Among 9 crystals of two elements, we look for one with a refractive index of 2.302, within 0.030. The refractive index is calculated for one candidate at a time with r2SCAN in the unnamed plane-wave code.

Earlier calculations already provide the minimum direct gap of each candidate, as listed below.

```
candidate,structure,minimum direct gap (eV)
CdS,P3m1,1.56
BeO,P4_2/mnm,8.12
AlS,Pnnm,2.19
ScN,P6_3/mmc,1.55
LiBr,rock salt,5.88
Ga2O3,R-3c,3.81
AlSb,zinc blende,2.03
Ge3N4,P31c,2.82
HfSe2,I-42d,2.46
```

Earlier results for crystals of two elements show that those with a larger minimum direct gap mostly have a lower refractive index. This trend guides the choice among the candidates.

1. The first candidate is LiBr, whose refractive index comes out at 1.793.
2. This is too low, so the next candidate should have a smaller minimum direct gap: Ga2O3, with 3.81 eV. It gives 2.001.
3. The result is below the target. Turning to a crystal with a smaller minimum direct gap, we pick AlS (2.19 eV) and get 2.300.

The value now falls within the accepted range around the target, so this is the crystal the search was after.